The task is to locate the biaxial strain in the (001) plane at which AlN (rock salt) reaches a density of 4.307 g/cm³, with a tolerance of 0.009 g/cm³. Calculations were done with AM05 in VASP 6.6.1. Runs are available only at -3.6, -2.4, -1.2 and 0 %.

A first calculation at -1.2 % returns 4.185 g/cm³. So far the value is too low, and stretching a crystal usually lowers its density. On that basis -3.6 % is next. Outcome: 4.310 g/cm³. Since this is within tolerance, the search ends after two runs. An exact value of 4.307 g/cm³ would correspond to roughly -3.54 %, interpolated between runs.